This search goes through 11 crystals of space group I-4m2 looking for an effective hole mass of 0.7 mₑ (tolerance 0.1 mₑ). Each candidate is calculated on its own, using PBE in VASP. The table below gives the minimum direct gap of each candidate, taken from earlier calculations.

```
candidate	minimum direct gap (eV)
Zn4CdSe5	0.93
ZnCd2Se3	0.60
GaB2P3	0.53
YTi2TaO8	2.70
Zn4CdS5	1.69
Si9Ge	0.55
La3Ge2N3O4	0.92
Al5As4P	1.59
Sc2InBN4	0.68
ZrTiO4	2.48
Zn4CdTe5	0.91
```

In earlier results for crystals of space group I-4m2, those with a larger minimum direct gap mostly showed a larger effective hole mass. So we lean on the minimum direct gap when choosing.

Starting with Zn4CdTe5: 0.2 mₑ. Below target. Next is Zn4CdSe5, with a larger minimum direct gap (0.93 eV). Result: 0.2 mₑ. That falls short. Trying a larger minimum direct gap with Al5As4P (1.59 eV) gives 0.3 mₑ. Too low, so we chose Zn4CdS5, with a larger minimum direct gap of 1.69 eV. It gives 0.4 mₑ. Too low, so we chose ZrTiO4, with a larger minimum direct gap of 2.48 eV. It gives 2.9 mₑ. After five runs, the search ends without a suitable crystal. By the guiding rule and what we've computed, its minimum direct gap should lie between 1.69 eV and 2.48 eV. No untried candidate does. The best we got was 0.4 mₑ, for Zn4CdS5.